Selecting among crystals with the antifluorite structure by elastic constant C44

Among 10 crystals with the antifluorite structure, one with an elastic constant C44 of 55.67 GPa is wanted, to within 2.00 GPa. The elastic constant C44 is obtained for each candidate in turn with r2SCAN, using VASP. Values of the volume per atom for all candidates, obtained in earlier calculations, are collected in the table below.

```
candidate  volume per atom (Å³)
Mg2Pb                     26.48
Rh2As                     15.40
Rh2P                      13.97
K2S                       33.89
Mg2Si                     21.11
Rh2Bi                     19.52
Rb2O                      25.73
Al2Co                     14.70
Cu2Ge                     14.83
Rh2Sb                     17.95
```

The choice is guided by earlier results for crystals with the antifluorite structure: within that group, those with a larger volume per atom mostly show a lower elastic constant C44.

The search starts with Mg2Pb, which gives 32.90 GPa. This is too low, so the next candidate has a smaller volume per atom: Rh2Sb, with 17.95 Å³. It gives 51.05 GPa. On a straight line through the two latest results, the target corresponds to a volume per atom of about 15.78 Å³. Among the remaining candidates Rh2As is nearest, with 15.40 Å³. Its value is 54.32 GPa. Being within the tolerance, this crystal satisfies the search, and no further candidates are examined.